For Al4GaAs5 (Cm), the task is to tune the strain along [001] under uniaxial stress until the volume per atom is 22.04 Å³ to within 0.02 Å³. The calculations were done with GFN1-xTB in tblite. Runs are limited to -3, -2, -1 and 0 %, and no other settings are available.

The first setting tried is 0 %, which gives 22.14 Å³.

As the value is too high and stretching a crystal usually gives it more volume, the search shifts to -1 %. That run gave 22.03 Å³. That's within the tolerance, so the search is done.